Which crystal, of 8 crystals of space group I4/mmm that contain molybdenum, reaches a volume per atom of 15.885 Å³, within 0.200 Å³? Candidates are calculated singly with PBE in VASP.

Each candidate's mean atomic mass, known beforehand, is given below.

| candidate | mean atomic mass (u) |
|---|---|
| NbRu2Mo | 97.75 |
| Nb2WMo2 | 112.31 |
| NbMo2 | 94.94 |
| Sr2MoO4 | 47.88 |
| AlFe2Mo | 58.66 |
| RuMo4 | 96.97 |
| Ni2Mo | 71.11 |
| Ni2Mo3Si10 | 45.74 |

Among crystals of space group I4/mmm that contain molybdenum, a higher mean atomic mass has mostly gone with a larger volume per atom in earlier results. The choice follows this trend.

The search starts with AlFe2Mo, which gives 12.648 Å³.

Too low. Next comes Nb2WMo2, with a higher mean atomic mass of 112.31 u. Result: 16.667 Å³.

Linear estimate: a mean atomic mass of about 101.87 u. Nearest remaining candidate: NbRu2Mo, at 97.75 u. Result: 15.355 Å³.

The search for 15.885 Å³ ends without a match. Results so far and the search rule point to a mean atomic mass between 97.75 u and 112.31 u. None of the remaining candidates lies there. Of all three runs, the one for NbRu2Mo came closest, at 15.355 Å³.